For 11 crystals that contain aluminium, the effective hole mass is not yet known. The crystal that reaches 0.78 mₑ, within 0.03 mₑ, is located by calculating the candidates successively with TPSS in VASP. All structures used here were first relaxed with PBE.

For each of the candidates, the minimum direct gap is already known from previous calculations and is shown below.

```
candidate	minimum direct gap (eV)
Al2Ga3As4P (R3m)	1.0
AlGaIn2P4 (R3m)	1.0
AlGaIn2N4 (Cm)	0.7
AlIn3As2P2 (R3m)	0.5
NaLiAl2O4 (Pc)	4.5
Al5Sb3As2 (R3m)	0.7
ScAl3O6 (P-3m1)	4.2
AlGa2InAs4 (Cm)	0.4
Al3InB2N6 (P3m1)	0.9
Al4As3P (P3m1)	2.0
AlGa3As2P2 (R3m)	1.1
```

Within crystals that contain aluminium, earlier calculations show that a larger effective hole mass mostly accompanies a larger minimum direct gap. Candidates are chosen with this in mind.

Al5Sb3As2 is calculated first and gives 0.23 mₑ. A larger minimum direct gap is called for, as the last value was too low. For AlGa3As2P2, with a minimum direct gap of 1.1 eV, the calculation gives 0.17 mₑ. The outcome for AlGa3As2P2 departs from what the minimum direct gap would suggest, moving away from the target. With this in mind, the search is continued. Being too low, this result points to a crystal with a larger minimum direct gap. The choice falls on Al4As3P (2.0 eV), which yields 0.33 mₑ. The last two results, joined by a straight line, suggest a minimum direct gap of about 4.5 eV. Among the candidates not yet calculated, NaLiAl2O4 (4.5 eV) is closest. It gives 2.98 mₑ. A smaller minimum direct gap is called for, as the last value was too high. For ScAl3O6, with a minimum direct gap of 4.2 eV, the calculation gives 0.80 mₑ. This crystal therefore meets the requirement, and the search ends.